## Target volume per atom of Ti3VC2N2 (Cm): scan over biaxial strain in the (001) plane

Calculations with GFN1-xTB in tblite 0.8.0 were used to find the biaxial strain in the (001) plane giving Ti3VC2N2 (Cm) a volume per atom of 8.83 Å³, within 0.02 Å³. Runs were possible only at the following settings: -3.6, -2.4, -1.2 and 0 %.

The run at 0 % came first and gave 8.95 Å³.

The next setting, -1.2 %, was chosen on the side indicated by the fact that stretching a crystal usually gives it more volume, as the value so far was too high. It gave 8.82 Å³.

The value lay within the tolerance, which ended the search.